**Finding the biaxial strain in its plane that gives CdPbO2 (single layer) a chosen film height**

For CdPbO2 (single layer), the film height depends on the biaxial strain in its plane. The search seeks a film height of 1.635 Å, within 0.010 Å. The calculations use VASP with rev-vdW-DF2. The possible settings are -2, -1, 0, +1 and +2 %. Values between them were not calculated.

At 0 %, the first result is 1.754 Å. The value is above the target. The direction is not yet known, so a second run follows at +1 %. The result is 1.697 Å.

The last two runs define a straight line. It meets the target at about +2.1 %. The next run is at +2 %, the nearest setting. The result is 1.640 Å. This is within the tolerance, and the search ended.